## Search for a target band gap among crystals of space group P-42m

The question is which of 13 crystals of space group P-42m has a band gap within 0.090 eV of 2.215 eV. r2SCAN calculations in the unnamed code are done for one candidate at a time.

The following table gives the formation energy of every candidate. These values come from earlier calculations.

```
candidate   formation energy (eV/atom)
Si6GeSn                          0.081
Na2CuAgI4                       -0.920
ZnAl2Te4                        -0.572
Al2GaInN4                       -0.933
Ga2HgS4                         -0.679
NaCuAg2I4                       -0.654
YAl2InN4                        -1.100
Al2Ga5InN8                      -0.791
Al2InAsN4                       -0.403
CaAl2Te4                        -0.839
Ga4SbAs2P                       -0.376
ScAlGa2N4                       -1.118
HfSn3O8                         -2.210
```

Earlier results for crystals of space group P-42m show that those with a higher formation energy mostly have a smaller band gap. This was used to guide the choice. For the first candidate, Ga2HgS4, the result is 1.680 eV. The value is under the target. Next is Al2GaInN4, whose formation energy is lower, at -0.933 eV/atom. The result is 2.368 eV. A straight line through the last two results puts the target at a formation energy of about -0.877 eV/atom. Of the crystals left, CaAl2Te4 comes nearest, at -0.839 eV/atom, and gives 1.614 eV. Because the result is too low, Na2CuAgI4 is calculated next, as its formation energy of -0.920 eV/atom is lower. It gives 2.207 eV. Since the result agrees with 2.215 eV, this crystal is the one that was looked for.